### Finding a crystal with a set substitution energy among lead-doped crystals

This section searches 9 lead-doped crystals for a substitution energy of 0.8 eV, within 0.1 eV. Each candidate is calculated in turn with PBEsol in the unnamed plane-wave code.

For each candidate, the distance to the site's neighbours is already known from previous calculations. The table collects these values.

| candidate | crystal structure | defect | mean distance to neighbours (Å) |
|---|---|---|---|
| ZrHf3Mo2N6 | R3 | Pb-doped, cell of 48 atoms | 2.54 |
| Al3In | I4/mmm | Pb-doped, cell of 32 atoms | 3.11 |
| BaBiO3 | R-3 | Pb-doped, cell of 30 atoms | 2.19 |
| Fe6Ge2B | P-62m | Pb-doped, cell of 27 atoms | 2.59 |
| Ti5Ga4 | P6_3/mcm | Pb-doped, cell of 36 atoms | 2.90 |
| GaInTe2 | R-3m | Pb-doped, cell of 52 atoms | 3.13 |
| ZnS | zinc blende | Pb-doped, cell of 32 atoms | 2.74 |
| W2MoSi5Ge | Cm | Pb-doped, cell of 36 atoms | 2.74 |
| ZnSe | wurtzite | Pb-doped, cell of 36 atoms | 2.85 |

Among lead-doped crystals, a larger distance to the site's neighbours mostly goes with a lower substitution energy. The search uses this to pick candidates.

The first run is for Pb-doped W2MoSi5Ge. It gives 3.1 eV. The result is too high. So the search turns to a larger distance to the site's neighbours. The choice is Pb-doped GaInTe2, at 3.13 Å. Its result is 0.1 eV. A linear estimate gives about 3.04 Å for the distance to the site's neighbours. Among the remaining crystals, Pb-doped Al3In at 3.11 Å is nearest. It gives 0.7 eV. The result matches the target of 0.8 eV within the tolerance. The search ends with this crystal.